## A computational search of films that contain phosphorus for a specified ionisation energy

The ionisation energy is to be calculated, candidate by candidate, for 17 films that contain phosphorus until one matches 5.81 eV within 0.10 eV. All runs use r2SCAN in VASP. Before the calculations, each crystal structure was relaxed with PBEsol. Earlier calculations give the band gap of each candidate:

| candidate | crystal structure | film | band gap (eV) |
|---|---|---|---|
| AlPS4(100) | I-4 | 8.3 Å | 2.33 |
| Ga2AsP(11-20) | R3m | 5.9 Å | 0.49 |
| Al3AsP2(11-20) | P3m1 | 7.8 Å | 1.57 |
| SrCd2SbP(11-20) | – | 9 Å, P at the surface | 0.92 |
| AgBiPI(11-20) | R3m | 8.1 Å | 0.86 |
| AlGa3As2P2(11-20) | R3m | 5.9 Å | 0.53 |
| AlP(110) | zinc blende | 13.6 Å | 1.36 |
| CdGeP2(110) | I-42d | 10.1 Å | 1.10 |
| Cd2PI(11-20) | R3m | 8.7 Å | 1.78 |
| Al2AsP(11-20) | R3m | 15.8 Å | 1.38 |
| Ga2In3AsP4(010) | Imm2 | 6.1 Å | 0.30 |
| InP(10-10) | wurtzite | 3.6 Å | 2.11 |
| Al2PN(11-20) | R3m | 6.9 Å | 1.80 |
| RbTiPBr2(11-20) | P-6m2 | 6.3 Å | 1.55 |
| B2PN(11-20) | R3m | 7.2 Å | 0.44 |
| AlPO4(001) | P2_1 | 4.5 Å | 6.40 |
| CaLiP(10-10) | P-62m | 6.0 Å | 1.02 |

Among films that contain phosphorus, previous calculations indicate that those with a larger band gap tend to have a higher ionisation energy. The search uses this trend.

1. For B2PN(11-20), the first candidate, the ionisation energy comes out as 5.15 eV.
2. The value is too low. Next comes CdGeP2(110), with a larger band gap of 1.10 eV, giving 5.59 eV.
3. A straight line through the last two results puts the target at a band gap of about 1.43 eV. Of the remaining candidates, Al2AsP(11-20) comes nearest (1.38 eV) and gives 5.76 eV.

This crystal meets the target of 5.81 eV within the tolerance, so the search stops here.